Tuning the film height of Ga5InTe5Se (single layer): a search over biaxial strain in its plane

At which biaxial strain in its plane does the film height of Ga5InTe5Se (single layer) come to 5.432 Å, within 0.006 Å? Calculations with PBEsol, run in SIESTA 5.4.2, are used to find out. Runs can be carried out at 0, +0.75, +1.5 and +2.25 %, and nowhere in between.

A first run at 0 % yields 5.479 Å. With the first result too high at an end of the range, only one side of the settings was left to try. Setting +1.5 % came next and yielded 5.394 Å.

The last two runs, joined by a straight line, reach the target at approximately +0.83 %. The next run is therefore at +0.75 %, which gives 5.436 Å. This meets the target within the tolerance, so the search is complete after three runs.